**Finding the thickness of a film with (110) faces that gives Co (fcc) a chosen net spin moment per atom**

In this search, the setting that changes is the thickness of a film with (110) faces, and the goal is a net spin moment per atom of 1.694 μB for Co (fcc), within 0.001 μB. All runs use PBEsol in VASP. The calculations can only be carried out at a fixed set of settings, namely 3.7, 4.9, 6.1 and 7.4 Å.

The first run, at 7.4 Å, gives 1.661 μB. The first run already used a setting at one end of the available range, and its result came out too low. That leaves only settings on one side to try, so the next run uses 6.1 Å. It gives 1.691 μB. The last step went the right way but not far enough, so the next run is at 3.7 Å, further on. It gives 1.778 μB. One of the runs at 3.7 Å and 6.1 Å is above the target and the other below it. A run at 4.9 Å, in between, gives 1.694 μB. The target of 1.694 μB has now been reached closely enough, and the search finishes after four runs.